The aim is to find, among 12 crystals that contain silicon, one with a longitudinal speed of sound of 4.412 km/s to within 0.100 km/s. I compute the longitudinal speed of sound for one candidate at a time using PBE in the unnamed plane-wave code.

The mean nearest-neighbour distance of each candidate is known from earlier calculations and is listed in the table below.

```
candidate    structure  mean nearest-neighbour distance (Å)
BaSc4Si3        P4/mmm                               2.8450
Y2Si2O7           C2/m                               1.7552
Si2N2O          Cmc2_1                               1.6769
Si3Ge2SnN8          Pm                               1.7869
Sr2SiN2Cl2        C2/m                               2.2781
Zr3Si3N8           P-6                               1.8429
SiSn7             P3m1                               2.7781
In4Si3GeO14       R-3m                               1.8968
Nb2SiC          P4/mmm                               2.4194
HfSiO4           F-43m                               1.6843
Pd2SiGe         P4/mmm                               2.6996
Zn4SiGeO8          I-4                               1.7922
```

For crystals that contain silicon, earlier results indicate that the longitudinal speed of sound is mostly lower where the mean nearest-neighbour distance is larger. This guides my choice.

I begin with Si3Ge2SnN8 and find a longitudinal speed of sound of 7.710 km/s.

With the result above the target, I move to Pd2SiGe, whose mean nearest-neighbour distance of 2.6996 Å is larger. The calculation gives 4.403 km/s.

The value agrees with 4.412 km/s within the tolerance, so this crystal is the answer to the search.